Among 8 elemental crystals, one with a c-axis phonon-limited resistivity at 300 K of 25 μΩ cm, to within 1 μΩ cm, is sought. Each candidate is calculated in turn with PBEsol in the unnamed code.

The table lists the Drude plasma energy of each candidate from earlier calculations.

| candidate | structure | Drude plasma energy (eV) |
|---|---|---|
| Hf | hcp | 4.2 |
| Pd | P6_3/mmc | 5.8 |
| Tc | hcp | 8.3 |
| Au | I4/mmm | 8.9 |
| Ru | hcp | 8.9 |
| Sc | hcp | 3.9 |
| Cu | R-3m | 8.7 |
| Ba | bcc | 3.0 |

Earlier results for elemental crystals show that those with a higher Drude plasma energy mostly have a lower c-axis phonon-limited resistivity at 300 K. This trend guided the choice of candidates.

A first calculation for Cu yields 2 μΩ cm. The result falls short of the target. Hf, whose Drude plasma energy is lower at 4.2 eV, follows and gives 28 μΩ cm. Too high, so the search moves to a higher Drude plasma energy. Pd, with 5.8 eV, gives 25 μΩ cm. This is the crystal sought. The search took three runs.